### Which of the films with (100) faces comes closest to a target electron affinity

To find a crystal among 12 films with (100) faces with an electron affinity of 3.761 eV (within 0.100 eV), I calculated candidates one at a time using PBEsol in GPAW 26.7.0. From earlier calculations, the band gap of each candidate is already known:

| candidate | crystal structure | film | band gap (eV) |
|---|---|---|---|
| HfMoO5(100) | Pmn2_1 | 3.8 Å | 2.287 |
| SiGe4Sn(100) | Imm2 | 8.2 Å, H-capped | 0.721 |
| RbC2N3(100) | – | 9 Å, N at the surface | 4.512 |
| Na2MgCl4(100) | Pbam | 17.2 Å | 3.984 |
| MgF2(100) | rutile | 6.9 Å | 6.475 |
| NbVBi2O8(100) | I-4m2 | 11.1 Å | 2.460 |
| ZnCl2(100) | Pna2_1 | 6.4 Å | 4.382 |
| ZnHg2Te2Se(100) | Imm2 | 6.6 Å | 0.816 |
| Ga3As2P(100) | I-4m2 | 4.0 Å | 1.581 |
| CuAgS(100) | Cmcm | 7.8 Å | 1.440 |
| BaBiBrO2(100) | I4mm | 6.1 Å | 1.578 |
| Li2CdSiO4(100) | C2/m | 4.8 Å | 2.559 |

The choice is guided by a trend seen in earlier results for films with (100) faces: a larger band gap mostly goes with a smaller electron affinity.

First up is Li2CdSiO4(100), which gives 0.641 eV.

To bring the value up, SiGe4Sn(100) is next, as its band gap is smaller (0.721 eV). The result is 3.715 eV.

Close enough: this is the crystal that was wanted.